For V2O3 (R-3m), the question is which biaxial strain in the (0001) plane gives an in-plane stress of −4.491 GPa, to within 0.500 GPa. It is answered with PBEsol calculations in VASP. Runs can be performed only at -1.6, -0.8, +0.8 and +1.6 %.

The first run, at +1.6 %, gives 5.301 GPa. Because more stretching needs more tensile stress, a value that is too high points towards +0.8 %. That setting yields 2.581 GPa. By a linear estimate the target lies at about −1.28 %. The nearest setting is −1.6 %, and it returns −4.404 GPa. The result is close enough to the target, and no further runs are needed.